### Finding the strain along [11-20] under uniaxial stress that gives WS2 (R3m) a prescribed volume per atom

The volume per atom of WS2 (R3m) is to be brought to 18.26 Å³, with a tolerance of 0.02 Å³, by varying the strain along [11-20] under uniaxial stress. All values are obtained from optB88-vdW calculations in CP2K 2026.2. Calculations can be carried out at the following settings only: -1.6, -0.8, 0, +0.8 and +1.6 %.

The first run, at 0 %, gives 18.42 Å³. It is known that stretching a crystal usually gives it more volume. With the current value too high, the setting is therefore moved to −0.8 %, and 18.34 Å³ is obtained.

A straight line through the last two runs reaches the target at about −1.60 %. The nearest available setting is −1.6 %, which gives 18.26 Å³. The required value, 18.26 Å³, is reproduced within the tolerance, and the search is concluded.

For reference, every run is summarized below in the order of execution.

| strain (%) | volume per atom (Å³) |
|---|---|
| 0 | 18.42 |
| −0.8 | 18.34 |
| −1.6 | 18.26 |